Biaxial strain in the (11-20) plane required for a given strain normal to the plane of Ag2Au3Pd4Sn3 (P-3m1)

The aim is to find the biaxial strain in the (11-20) plane at which Ag2Au3Pd4Sn3 (P-3m1) has a strain normal to the plane of 1.4 %, within 0.3 %. The strain normal to the plane is calculated with PBEsol in VASP 6.6.1. For this search, runs are limited to -2.4, -1.2, +1.2 and +2.4 %.

The first run, at +1.2 %, gives -1.4 %. So far the result is too low. It is known that a crystal that is stretched in a plane usually gets thinner across it. The next setting is therefore -1.2 %, and it yields 1.4 %. The value is within the tolerance. The search ends.